Screening crystals of space group Pmn2_1 for a target shear modulus

Target: a shear modulus of 18 GPa, within 4 GPa, among 12 crystals of space group Pmn2_1. Candidates are calculated sequentially with PET-OMat-S in UPET 0.3.1.

For reference, the table below lists the mean nearest-neighbour distance of every candidate, taken from earlier calculations.

| candidate | mean nearest-neighbour distance (Å) |
|---|---|
| TiVNiGe | 2.524 |
| CoPtSi2 | 2.342 |
| MnCrSi2 | 2.323 |
| SiCN2 | 1.549 |
| CuAgAs2Se2 | 2.452 |
| CuAg2Sn | 2.855 |
| MoSiGe | 2.560 |
| ScTaGa2 | 2.613 |
| Ga4CdAu | 2.692 |
| ScVGe2 | 2.591 |
| Ga2AsP | 2.410 |
| FeNiGe2 | 2.351 |

Earlier results for crystals of space group Pmn2_1 show that those with a larger mean nearest-neighbour distance mostly have a lower shear modulus, and this guides the choice of the next candidate.

1. The first candidate is Ga2AsP, with a calculated shear modulus of 43 GPa.
2. The result lies above the target. We therefore move to a larger mean nearest-neighbour distance and try ScVGe2 (2.591 Å), which gives 62 GPa.
3. This goes against expectation: ScVGe2 brings the value further from the target, so factors other than the mean nearest-neighbour distance play a part. The search proceeds. Since the value is too high, CuAg2Sn is tried next because of its larger mean nearest-neighbour distance of 2.855 Å. Its result is 19 GPa.

As this falls within the tolerance, the search ends with this crystal after three runs.